I want the volume per atom of YTaO4 (P2/c) to come to 12.65 Å³, within 0.03 Å³, and I search for the biaxial strain in the (001) plane that achieves this with PET-MAD-S 1.6 calculations in UPET 0.3.1. You can choose among -1.2, 0, +1.2 and +2.4 %, since these are the settings at which runs can be done.

I begin with 0 %, which yields 12.25 Å³. The value so far is too low. Since stretching a crystal usually gives it more volume, I know which side to search on, and I try +2.4 % next. It gives 12.64 Å³. The result lies within the tolerance, so I am done after two runs.